For BaSe (rock salt), which thickness of a film with (001) faces gives a minimum direct gap of 2.77 eV within 0.01 eV? Calculations with HSE06@PBE in GPAW 26.7.0 decide. The crystal structures were relaxed beforehand with PBEsol. Given: calculations can be carried out at 6.6, 9.8, 13.1 and 16.4 Å and at no intermediate or further setting.

First result, at 16.4 Å, is 2.69 eV. Since the first run already sat at an end of the range and came out too low, every remaining candidate lies on one side of it. Next: 9.8 Å. Result: 2.77 eV. This is close enough to the target, and the search ends here after two runs.